### Candidates for a given Debye temperature among crystals that contain aluminium

It is to be found which of 8 crystals that contain aluminium reaches a Debye temperature of 434.40 K to within 7.00 K. For this, N12 calculations in VASP are run on one candidate at a time.

Earlier calculations provide the mean nearest-neighbour distance of every candidate, as shown below.

| candidate | mean nearest-neighbour distance (Å) |
|---|---|
| LiAlCd2Se4 (I-42m) | 2.469 |
| AlCd2AuSe4 (I-42m) | 2.482 |
| Al3As2P (Imm2) | 2.375 |
| AlCd2AgSe4 (I-42m) | 2.484 |
| Al3BiAs2 (Imm2) | 2.484 |
| Al3SbAs2 (Imm2) | 2.469 |
| AlAuTe2 (I-42d) | 2.651 |
| AlAgSiS4 (I-4) | 2.186 |

In choosing candidates, use is made of earlier results for crystals that contain aluminium, in which a lower Debye temperature was mostly found where the mean nearest-neighbour distance was larger.

A first calculation was made for Al3BiAs2, giving 304.75 K. Since the result was too low, Al3As2P was chosen next for its smaller mean nearest-neighbour distance of 2.375 Å. A value of 436.59 K was obtained. The result matches the target, 434.40 K, and this crystal is accepted. The search is completed after two runs.